Searching crystals that contain antimony for a given band gap

Which of 11 crystals that contain antimony has a band gap of 2.51 eV, within 0.05 eV? Candidates are calculated one at a time, using PBE+D3 in SIESTA 5.4.2. Earlier calculations give the volume per atom of each candidate:

```
candidate     structure  volume per atom (Å³)
Ga3In2Sb5            C2                 32.19
Sb2TeSe2           R-3m                 29.53
BiSb3Te3Se3         R3m                 30.72
Al2In3Sb3As2        R3m                 30.81
AlGaIn2Sb4           Cm                 32.75
Sb2S3              R-3m                 24.59
Al4SbAsP2            Cm                 23.57
CaSbAsO6           P312                 13.09
BiSbTe2Se           R3m                 31.94
Ga2InSb2P          P3m1                 28.58
Al3SbAsP           Imm2                 24.53
```

Earlier results cover crystals that contain antimony. In these, the band gap is mostly smaller where the volume per atom is larger. The search uses this as a guide.

The opening candidate, Al2In3Sb3As2, yields 0.00 eV. The result falls short of the target. So the search moves to a smaller volume per atom, picking CaSbAsO6 (13.09 Å³). The result is 2.49 eV. This is the crystal sought. The search ends after two runs.